**Tuning the lattice parameter b of ZnInAsTe (R3m) by share of As replaced by P**

The share of As replaced by P at which the lattice parameter b of ZnInAsTe (R3m) equals 4.297 Å within 0.004 Å is sought. Calculations are carried out with r2SCAN in the unnamed plane-wave code. Only the settings 0, 33.3, 66.7 and 100 % are available for runs.

The initial setting is 100 %, for which the calculation gives 4.240 Å. Because the first run was placed at the end of the available range and its value was too low, the search is restricted to the settings on one side. The next run uses 33.3 %, and 4.295 Å is obtained. This is within the tolerance around the target of 4.297 Å, and the search is ended after two runs.